## Target shortest interatomic distance of AlN (rock salt): scan over pressure

We searched for the pressure that brought the shortest interatomic distance of AlN (rock salt) to 2.005 Å, within 0.001 Å, using PBEsol calculations in the unnamed plane-wave code. Calculations were possible only at -2, -1, 0, 0.3, 0.7, 1.5, 3, 5, 7.5 and 10 GPa, so the search was restricted to these settings.

We started at 0 GPa, which gave 2.023 Å. The value at that point was too high. Since pressure usually brings the atoms closer together, the next run used 0.7 GPa, which gave 2.021 Å. From the last two runs, a linear estimate placed the target near 6.30 GPa. We used the closest available setting, 7.5 GPa, and obtained 2.004 Å. This was within the tolerance, and the search ended there.